The aim is to establish the strain along [0001] under uniaxial stress for which the volume per atom of Nb4SiC3 (P6_3/mmc) lies within 0.01 Å³ of 12.43 Å³. To this end, runs at several settings were made with r2SCAN in VASP. Only the settings -3, -2, -1 and 0 % are accessible to calculation.

The search begins at 0 %, where the value obtained is 12.56 Å³.

The next run uses -1 % and gives 12.52 Å³. This setting was chosen because the value so far was too high, and stretching a crystal usually gives it more volume.

A linear estimate from the last two results places the target near -3.2 %. The run is therefore made at -3 %, the closest setting available, and yields 12.43 Å³.

This result agrees with the target of 12.43 Å³ within the tolerance, and the search ends after three runs.